Finding a crystal with the wanted band gap among crystals that contain selenium

Our target is a band gap of 1.15 eV, within 0.08 eV, among 8 crystals that contain selenium. The band gap is calculated one crystal at a time with rSCAN in VASP. The crystal structures had been relaxed beforehand, using PBEsol.

For each candidate we already know the mean atomic mass, shown in the table below.

| candidate | structure | mean atomic mass (u) |
|---|---|---|
| La2PSe | P4/mmm | 96.94 |
| Mg2SeS | R3m | 39.91 |
| InSn2SbSe5 | Cm | 96.54 |
| Cd5Te2SeS2 | R3m | 96.03 |
| Li3InSe2 | Cmme | 48.93 |
| CaMgZn2Sn2Se8 | C2 | 76.02 |
| MgCdSe2 | I-42d | 73.66 |
| ZnHgSe2O8 | Pm | 45.99 |

The choice is guided by earlier results for crystals that contain selenium, in which those with a higher mean atomic mass mostly have a smaller band gap.

The first candidate, CaMgZn2Sn2Se8, comes out at 1.75 eV. Too high, so we move to a higher mean atomic mass and try InSn2SbSe5 (96.54 u), which gives 0.00 eV. Below the target, so we choose Cd5Te2SeS2, whose mean atomic mass of 96.03 u is lower, and obtain 0.33 eV. Let's close this search. Our rule and the runs so far tell us the right crystal should sit between 76.02 u and 96.03 u in mean atomic mass. There is no remaining candidate in that interval. Of everything we computed, CaMgZn2Sn2Se8 came closest, with 1.75 eV.